We search for the biaxial strain in the (001) plane that brings the net spin moment per atom of Mn6GaInC2 (P4/mmm) to 1.221 μB ± 0.010 μB. All runs use PBE in VASP. The available settings are -3, -1.5, 0, +1.5 and +3 %. No other settings can be run.

The search begins at 0 %, which gives 0.970 μB.
This is too low. One run does not show which way to go, so a second run is made at +3 %. It gives 1.227 μB.
That is close enough to 1.221 μB. No further runs are needed.
The exact target of 1.221 μB lies at about +2.93 %, by interpolation between runs.